Tuning the band gap of Ba2SrTi3O9 (Cmmm) through the pressure

The aim is to find the pressure at which Ba2SrTi3O9 (Cmmm) has a band gap of 2.188 eV, to within 0.010 eV. Each run uses r2SCAN in GPAW 26.7.0. Only the settings 0, 5, 10 and 20 GPa can be computed.

The first run, at 20 GPa, gives 2.395 eV. A value too high at the extreme setting leaves settings on one side only. Of these, 5 GPa comes next. Its result is 2.249 eV.

A linear estimate from the last two results puts the target near -1.3 GPa. The closest setting available, 0 GPa, gives 2.188 eV. This is within the tolerance, and the search ends.